**Reaching a target minimum direct gap in ScInN2 (P4/mmm) by varying the strain along [001] under uniaxial stress**

The aim is to find the strain along [001] under uniaxial stress at which the minimum direct gap of ScInN2 (P4/mmm) reaches 0.741 eV, within 0.006 eV. Calculations with PBE+D3(BJ)-ATM in the unnamed code are used to answer this. Runs can be performed at 0, +1, +2 and +3 %, and at no settings in between.

The search begins at 0 %, with a result of 0.866 eV. The opening run sat at one end of the available settings, and the value it produced was too high. The remaining candidates all lie on one side, so +1 % comes next. Its result is 0.825 eV.

According to a straight line through the previous two runs, the target lies at about +3.0 %. At +3 %, the setting closest to this, the calculation gives 0.738 eV. The result lies within the tolerance, and the search is complete after three runs.